Which of these 10 crystals that contain barium reaches a volume per atom of 33.0 Å³, within 0.5 Å³? We find out by running PBE in the unnamed code on one candidate after another. We start from the known mean atomic mass of each candidate:

| candidate | structure | mean atomic mass (u) |
|---|---|---|
| BaRe | CsCl type | 162 |
| BaS | I4mm | 85 |
| KBaI3 | cubic perovskite | 111 |
| Ba3Mo | P6/mmm | 127 |
| Ba2SeS | R-3m | 96 |
| BaSr2O2 | I4/mmm | 69 |
| BaZr2O5 | Cmcm | 50 |
| BaCu3 | Cu3Au type | 82 |
| BaY3Si | P-6m2 | 86 |
| BaGe3F2 | R-3m | 66 |

For crystals that contain barium, earlier results suggest a simple rule: a higher mean atomic mass mostly means a larger volume per atom. We follow it here.

1. We begin with BaCu3, which gives 22.0 Å³.
2. The value is too low. Going to a higher mean atomic mass, the next candidate is KBaI3 at 111 u, giving 60.7 Å³.
3. Going by a straight line through the last two points, a mean atomic mass of about 90 u should hit the target. The nearest candidate left is BaY3Si (86 u), giving 34.3 Å³.
4. A linear estimate from the last two results points to a mean atomic mass of roughly 85 u. The closest remaining candidate is BaS, at 85 u, which gives 33.2 Å³.

That matches 33.0 Å³ within the tolerance, so this crystal is our answer.